Target: a density of 4.281 g/cm³ for Si3Ge5 (Cm), within 0.008 g/cm³. The biaxial strain in the (001) plane is varied, and each run is calculated with LDA in VASP 6.6.1. Calculations are available only at 0, +1, +2 and +3 %.

A first run at 0 % gives 4.334 g/cm³. As the value is too high and stretching a crystal usually lowers its density, the next run uses +2 %. The result is 4.220 g/cm³.

A straight line through the two latest results meets the target near +0.9 %, so +1 % is run next. It gives 4.276 g/cm³. The target of 4.281 g/cm³ is reached at +1 %, with 4.276 g/cm³, after three runs.